We sought the share of Te replaced by Se at which the lattice parameter a of Mg2Cd2HgTe5 (C2) reaches 13.5333 Å to within 0.0500 Å, using r2SCAN calculations in the unnamed plane-wave code. Runs are available at 0, 40, 60, 80 and 100 % and at no other settings.

We began at 80 %, which yielded 13.7092 Å.

The result lies above the target. To establish the trend, a second point was calculated at 40 %, giving 14.1525 Å.

A straight line through the last two points reaches the target at about 96 %. The nearest available setting is 100 %, which gave 13.5256 Å.

The result is within the tolerance, and no further runs were needed. In total the search took three runs.